### Among crystals that contain aluminium, one crystal with the wanted formation energy

The aim is to find, among 10 crystals that contain aluminium, one with a formation energy of -1.2848 eV/atom within 0.0500 eV/atom. Candidates are calculated one at a time with SCAN in VASP 6.6.1. The mean nearest-neighbour distance of every candidate is known from previous calculations and is tabulated as follows.

```
candidate      structure  mean nearest-neighbour distance (Å)
Al3Ru2             P-3m1                               2.4857
Sc3Al3Ga2Pt        P-62m                               2.6599
AlGaO3               R3m                               1.8810
AlH2F             P4/mmm                               1.7093
Al4InP5              R3m                               2.3771
AlBN2                R3m                               1.6403
Al2Ga          CdI2 type                               2.8419
Ti2Al2NiCu2Pt      P-4m2                               2.5670
SrAlGeH             P3m1                               2.1165
GaAlSb2             P3m1                               2.6575
```

Earlier results for crystals that contain aluminium show that those with a larger mean nearest-neighbour distance mostly have a higher formation energy. This guides the choice of candidates.

Starting with SrAlGeH, the result is -0.6016 eV/atom.

Since the result is too high, AlH2F is chosen next for its smaller mean nearest-neighbour distance of 1.7093 Å. The result is -1.3126 eV/atom.

This lies within the tolerance of the target, and the crystal is the one looked for. The search ends after two runs.